We look among 10 crystals of three elements for one with a maximum zone-centre phonon frequency without LO shift of 228.8 cm⁻¹, within 20.0 cm⁻¹. The maximum zone-centre phonon frequency without LO shift is calculated for one candidate at a time, with PET-OMat-S in UPET.

The bulk modulus of the candidates, from earlier calculations, is listed below.

```
candidate,structure,bulk modulus (GPa)
TaCo3Cu2,Cm,169.7
HfMoC,P3m1,197.8
Ni2SiGe,P2_1/m,145.8
Co3Ni2Pt,I4_1/amd,168.4
CoNiSe4,P2/m,95.2
CoNi2Pd2,R3m,181.0
CoPtB2,P2_1/m,250.0
LuZrPt4,F-43m,184.6
HfWC,P3m1,219.4
In2AgSn,P4/mmm,45.7
```

Among crystals of three elements, those with a higher bulk modulus mostly have a higher maximum zone-centre phonon frequency without LO shift, according to earlier results. The search uses this trend.

First, In2AgSn: the maximum zone-centre phonon frequency without LO shift is 97.3 cm⁻¹. Since this is too low, a crystal with a higher bulk modulus is taken next: CoNiSe4, with a bulk modulus of 95.2 GPa, which gives 226.6 cm⁻¹. The result for CoNiSe4 is 226.6 cm⁻¹, within the tolerance. The search needed two runs.